This search asks which biaxial strain in the (0001) plane gives TaNb4P5 (P-6m2) a density of 7.170 g/cm³, to within 0.020 g/cm³. Each step is a PBE calculation in VASP. Only the settings -2, -1, 0, +1 and +2 % are available for calculation.

Starting at 0 %, we get 7.349 g/cm³. So far the result is too high, and physics points the way: stretching a crystal usually lowers its density. The search therefore tries +1 % and obtains 7.264 g/cm³.

A linear estimate from the last two results points to about +2.1 %. We run the closest setting, +2 %, and get 7.174 g/cm³. The value falls inside the tolerance around the target, which ends the search after three runs.